## Adjustment of share of Al replaced by In to reach a set lattice parameter b for Al2AsP (Cm)

The question was at which share of Al replaced by In the lattice parameter b of Al2AsP (Cm) would be 12.1587 Å, with a tolerance of 0.0500 Å. It was answered by runs with GFN1-xTB in tblite. At no setting other than 0, 16.7, 50 and 100 % was a run possible.

The search began at 16.7 %, where the calculation gave 11.9130 Å.

With the result too low and no direction yet known, the next run was placed at 100 %. It gave 12.7788 Å.

A straight line through the last two runs reached the target at about 40 %. The nearest available setting, 50 %, gave 12.1936 Å.

This met the tolerance, and the search stopped after three runs.